Using MACE-MPA-0 in MACE 0.3.16, we went through 13 crystals of space group R-3m that contain tungsten one candidate at a time, looking for one with a formation energy of 0.355 eV/atom, within 0.050 eV/atom. We start from the volume per atom values of the candidates, which earlier calculations have already provided.

```
candidate  volume per atom (Å³)
TiCo4W                    12.28
HfW                       18.77
Ta5W3C8                   10.91
TaW                       17.03
Hf4WC5                    12.05
Co3AgW2                   13.33
Ti4WC5                    10.19
Ta4WC5                    11.04
TiWN2                      9.86
NbW4                      16.43
Hf3W2N5                   11.15
Hf4WSi5                   18.26
Zr4WC5                    12.56
```

In earlier results for crystals of space group R-3m that contain tungsten, candidates with a larger volume per atom mostly also had a higher formation energy, so we let the volume per atom steer the search. Calculating Hf4WSi5 first, we find a formation energy of −0.363 eV/atom. Being below the target, this calls for a candidate with a larger volume per atom. HfW, at 18.77 Å³, gives 0.379 eV/atom. This is close enough to 0.355 eV/atom to satisfy the tolerance, and we take this crystal as the result.